Using MACE-MPA-0 in MACE 0.3.16, I searched 11 crystals of four elements for a formation energy of −1.17 eV/atom, within 0.10 eV/atom, one calculation at a time. For each candidate, the mean nearest-neighbour distance is known from earlier calculations. Here are the values.

| candidate | mean nearest-neighbour distance (Å) |
|---|---|
| NaNdZr2O6 (Fm-3m) | 2.247 |
| Mn3Co2NiGe6 (Cmmm) | 2.453 |
| PtRu3Si2Ge2 (Amm2) | 2.515 |
| Sr2CaRuO6 (I4/m) | 2.106 |
| ScNiPtSi2 (I4mm) | 2.430 |
| ZrTi3N4O2 (Amm2) | 1.914 |
| ZrTi2NbSi4 (Pm) | 2.509 |
| Mg3ZnSi4N8 (P1) | 1.836 |
| Ba2ZrTiO6 (Amm2) | 2.144 |
| Hf2TiC2N (P-3m1) | 2.247 |
| HfGaNi2As (I4mm) | 2.452 |

Earlier results for crystals of four elements show that those with a larger mean nearest-neighbour distance mostly have a higher formation energy, and I used this to guide my choice.

I started with ZrTi2NbSi4, which gives −0.75 eV/atom.

The value is too high, so the next candidate has a smaller mean nearest-neighbour distance: ScNiPtSi2, at 2.430 Å, giving −0.77 eV/atom.

The result is above the target, so I picked Hf2TiC2N, whose mean nearest-neighbour distance is smaller at 2.247 Å. It gives −1.26 eV/atom.

That meets the target of −1.17 eV/atom, so this crystal is the one.